Search over biaxial strain in the (010) plane for a chosen mean nearest-neighbour distance of CdTiO3 (Pna2_1)

This search looks for the biaxial strain in the (010) plane at which the mean nearest-neighbour distance of CdTiO3 (Pna2_1) equals 1.976 Å within 0.001 Å. Each run is a PET-OMat-S calculation in UPET. Runs are possible at -2.25, -1.5, -0.75 and 0 %, and at no settings outside this list.

The first run, at 0 %, gives 1.969 Å.

Run one was made at the extreme setting and fell short of the target. With the remaining settings all on one side, -1.5 % came next. Its result was 1.982 Å.

A linear estimate from the last two runs puts the target near -0.81 %, so I run at -0.75 %, the closest setting available. It gives 1.976 Å.

The search is complete after three runs, as the result falls within the tolerance.